The pressure required for a prescribed density in LaGa2Ni (Cmmm)

I ask at which pressure the density of LaGa2Ni (Cmmm) reaches 7.9 g/cm³, within 0.1 g/cm³, and answer this with LDA calculations in CP2K. Calculations were feasible at 0, 3, 6 and 12 GPa and at no other setting.

My first run, at 0 GPa, gives 7.5 g/cm³. At this point my result was too low. It is known that pressure raises the density, so the next setting I chose was 6 GPa, and it yielded 7.9 g/cm³. This is close enough to 7.9 g/cm³ to meet the tolerance, and I stopped there.